Using PBEsol in the unnamed plane-wave code, we search for the pressure at which the volume per atom of Nb4MoN5 (R-3m) equals 10.244 Å³, give or take 0.030 Å³. Since calculations could be done at 0, 5, 10 and 20 GPa only, the question must be answered among these values.

Starting at 0 GPa, we find 10.378 Å³.
At present the result is too high. We know that pressure lowers the volume per atom, and this points towards 5 GPa. That setting gives 10.231 Å³.
Since this is within the tolerance of the target value, the search is complete after two runs.
If we interpolate between the runs, we find that precisely 10.244 Å³ corresponds to about 4.56 GPa.